The strain along [001] under uniaxial stress at which the volume per atom of TiAl6Mo (P4/mmm) equals 14.913 Å³, to within 0.010 Å³, is found by calculations in MACE 0.3.16 with MACE-MPA-0. Runs can be carried out at -1, 0, +1 and +2 % and at no other setting.

The first run, at 0 %, gives 14.995 Å³. The value so far is too high. Since stretching a crystal usually gives it more volume, the next run uses -1 %. It gives 14.909 Å³.

The tolerance is met, so no further run is needed. Interpolation between the runs gives about -0.95 % for exactly 14.913 Å³.